**Finding the pressure that gives ScN (rock salt) a chosen entropy at 298 K**

My aim was to find the pressure for which the entropy at 298 K of ScN (rock salt) comes to 13.9 J/(K·mol of atoms) with an accuracy of 0.1 J/(K·mol of atoms). I did this with PET-OMAD-S in UPET 0.3.1. I could only run the calculations at 0, 1.5, 3 and 6 GPa.

My first run, at 0 GPa, gave 14.8 J/(K·mol of atoms).

I began with the extreme setting, but the value it gave was too high. All remaining settings lay on one side of it. With 1.5 GPa I obtained 14.6 J/(K·mol of atoms).

I drew a straight line through my last two results, which crosses the target near 6.7 GPa. The nearest setting available was 6 GPa, giving 13.9 J/(K·mol of atoms).

Because this result is within the tolerance of the target, I did not need any further runs.